**Finding a set mean nearest-neighbour distance among crystals of space group R3m**

The question is which of 13 crystals of space group R3m reaches a mean nearest-neighbour distance of 2.4816 Å, within 0.0300 Å. Each candidate is calculated in turn, with PBE in VASP. Known mean atomic mass of the candidates:

| candidate | mean atomic mass (u) |
|---|---|
| Ga4Sb2AsP | 79 |
| LiFe3Co3SiGe3 | 54 |
| B4P3N | 19 |
| ZnPb4Se4S4 | 103 |
| B2SbN | 39 |
| ZrHf2Nb2N5 | 70 |
| VAu3Se3S | 114 |
| MgZn3SnO6 | 40 |
| Li4Au2SnPb | 93 |
| Al5Sb2P3 | 47 |
| InBSbAs | 81 |
| Al5Sb2As3 | 60 |
| Hg5Se2S3 | 126 |

The choice uses a trend seen before in crystals of space group R3m. Crystals of this kind with a higher mean atomic mass mostly have a larger mean nearest-neighbour distance.

Li4Au2SnPb is calculated first. The mean nearest-neighbour distance is 2.8142 Å.

Above the target. Next candidate: Al5Sb2As3, with a lower mean atomic mass of 60 u. Result: 2.5253 Å.

A straight line through the last two results puts the target at a mean atomic mass of about 55 u. Closest among those left is LiFe3Co3SiGe3 (54 u), which gives 2.3890 Å.

Search ended. Based on the results so far and the search rule, the wanted crystal should have a mean atomic mass between 54 u and 60 u. No untried candidate lies in this range. The closest result was that of Al5Sb2As3, with 2.5253 Å.